**Determination of the biaxial strain in the (010) plane that yields a prescribed minimum direct gap in Ti3GeO8 (Cmmm)**

For Ti3GeO8 (Cmmm), the biaxial strain in the (010) plane giving a minimum direct gap of 1.96 eV within 0.01 eV is searched for, using SCAN as implemented in VASP. Prior to these calculations, the structures were relaxed with PBE. The settings considered here are restricted to -2.4, -1.2, 0, +1.2 and +2.4 %.

Starting at 0 %, the calculation gives 1.84 eV. Since the value is too low and the direction of change is not yet known, a second calculation is carried out at +1.2 %, yielding 1.77 eV. From a straight line through the two most recent results, the target is expected at about −2.1 %. The run is made at −2.4 %, the nearest available setting, and gives 1.96 eV. With this value, the target of 1.96 eV is met within the tolerance, so the search was ended after three runs.

For reference, the runs discussed above are collected in the table below in the sequence in which they were carried out.

| strain (%) | minimum direct gap (eV) |
|---|---|
| 0 | 1.84 |
| 1.2 | 1.77 |
| −2.4 | 1.96 |